Finding the biaxial strain in the (001) plane at which MgZnO2 (Cm) attains a chosen band gap

Using PBEsol in VASP, I searched for the biaxial strain in the (001) plane at which the calculated band gap of MgZnO2 (Cm) equals 1.919 eV to within 0.006 eV. Calculations can be carried out only at the following settings: -3, -1.5, 0, +1.5 and +3 %.

The initial calculation at +1.5 % resulted in 1.796 eV. With the result below the target and no direction yet known, I tried +3 % next, which gave 1.704 eV. From a linear estimate through the last two points, the target should lie at roughly -0.5 %. I chose 0 % as the nearest available setting, which gave 1.867 eV. A straight line through the last two runs reaches the target at about -1.0 %. The nearest available setting is -1.5 %, which gave 1.905 eV. Since the change was in the right direction but too small, I pushed further, to -3 %, and found 1.919 eV. This lies within the tolerance around the target of 1.919 eV, so I ended the search after five runs.